The aim is to find the pressure that brings the mean nearest-neighbour distance of ZrAl3 (I4/mmm) to 2.8063 Å, within 0.0040 Å. We answer this with PET-OMAD-S in UPET 0.3.1. The available settings are limited to 0, 2.5, 5 and 7.5 GPa.

The first run, at 0 GPa, gives 2.8195 Å. So far the result is too high. From physics, pressure usually brings the atoms closer together. This points to 5 GPa, and the run gives 2.7778 Å. A linear estimate from the last two runs places the target near 1.6 GPa. We run the closest available setting, 2.5 GPa, and obtain 2.7973 Å. The search ends without a match. The neighbouring settings 0 GPa and 2.5 GPa bracket the target of 2.8063 Å, yet both results lie outside the tolerance. 2.5 GPa comes closest, at 2.7973 Å, and a straight line between the two results crosses the target near 1.5 GPa.

The table below lists all runs described above in the order in which we performed them.

```
pressure (GPa)  mean nearest-neighbour distance (Å)
0                                            2.8195
5                                            2.7778
2.5                                          2.7973
```